# The pressure needed for a set density of WMo2O9 (P-3m1)

Search over pressure for WMo2O9 (P-3m1), target density 5.244 g/cm³ within 0.009 g/cm³, using PET-OMat-S in UPET. Only 0, 2.5, 5 and 7.5 GPa are available as settings.

First run at 0 GPa: 5.122 g/cm³. Because pressure raises the density and the current value is too low, 5 GPa is tried next. It gives 5.245 g/cm³. This is within tolerance, and the search ends after two runs. An interpolation between runs puts exactly 5.244 g/cm³ at about 4.96 GPa.